Using PBEsol in Quantum ESPRESSO, we searched among 8 crystals of space group Immm that contain boron for one whose density of states near the Fermi level is 0.48 states/eV per atom, allowing a deviation of 0.02 states/eV per atom, and calculated the candidates one by one. The mean nearest-neighbour distance of each candidate is known from earlier calculations and is listed in the table below.

```
candidate  mean nearest-neighbour distance (Å)
NiW2B2                                  2.0848
Fe2MoB4                                 1.9287
Co2MoB4                                 1.9220
CoW2B2                                  2.0918
MgAlB4                                  1.9706
FeW2B2                                  2.0954
MoB4                                    1.8589
Ru2MoB4                                 1.9951
```

Earlier results for crystals of space group Immm that contain boron show that those with a larger mean nearest-neighbour distance mostly also have a higher density of states near the Fermi level, and this was used to guide the choice of candidates. Our starting point was Co2MoB4, for which the calculation gave 0.26 states/eV per atom. That was lower than wanted, so the search continued with NiW2B2, which has a larger mean nearest-neighbour distance at 2.0848 Å. Its result was 0.30 states/eV per atom. With the value below the target, we moved to FeW2B2, whose mean nearest-neighbour distance of 2.0954 Å is larger, and found 0.53 states/eV per atom. Since the value lay above the target, the next candidate was CoW2B2, which has a smaller mean nearest-neighbour distance of 2.0918 Å, and its calculation returned 0.48 states/eV per atom. That matches the target of 0.48 states/eV per atom, and the search was complete.